The aim is a volume per atom of 11.36 Å³ for MgCo6P4 (P-6m2), within 0.01 Å³. The strain along [0001] under uniaxial stress required is searched for with LAK in VASP. Calculations are available for -1, 0, +1 and +2 % only.

At 0 %, the first run yields 11.40 Å³. It is known that stretching a crystal usually gives it more volume. As the current value is too high, −1 % is run next and gives 11.36 Å³. The target of 11.36 Å³ is met within the tolerance, and the search is stopped.